## Setting the share of Sc replaced by Ti to obtain a given lattice parameter a for ScRu (CsCl type)

To find where the lattice parameter a of ScRu (CsCl type) equals 3.0961 Å within 0.0060 Å, we vary the share of Sc replaced by Ti and calculate each setting with PBEsol in Quantum ESPRESSO 7.5. We compute this quantity only at 0, 25, 50, 75 and 100 %.

A first calculation at 75 % gives 3.0727 Å.

The value falls short of the target. Since one run does not reveal the direction, we calculate a second point at 25 % and obtain 3.1309 Å.

From a linear estimate, the target lies at about 55 %. The nearest setting we can use is 50 %, and it yields 3.1002 Å.

The result meets the tolerance, and no further runs are needed.

The complete set of runs, in the order we ran them, is as follows.

| share replaced (%) | a (Å) |
|---|---|
| 75 | 3.0727 |
| 25 | 3.1309 |
| 50 | 3.1002 |